Worked exercise: setting the maximum zone-centre vibration frequency of BaO (rock salt) through the share of Ba replaced by Sr

For BaO (rock salt), the question was which share of Ba replaced by Sr would bring the maximum zone-centre vibration frequency to 288.7 cm⁻¹, within 6.0 cm⁻¹. Runs with r2SCAN in the unnamed plane-wave code were made to settle it. Runs could be carried out only at 0, 25, 50, 75 and 100 %, so the search was restricted to these settings.

A first run was made at 75 %. It gave 303.5 cm⁻¹. As the first value was too high and its trend unknown, a second run was made at 100 %, which gave 318.3 cm⁻¹. The linear estimate from the last two runs was about 50 %. The closest setting available was 50 %, and it gave 285.7 cm⁻¹. The search was finished after three runs: at 50 %, the value came to 285.7 cm⁻¹.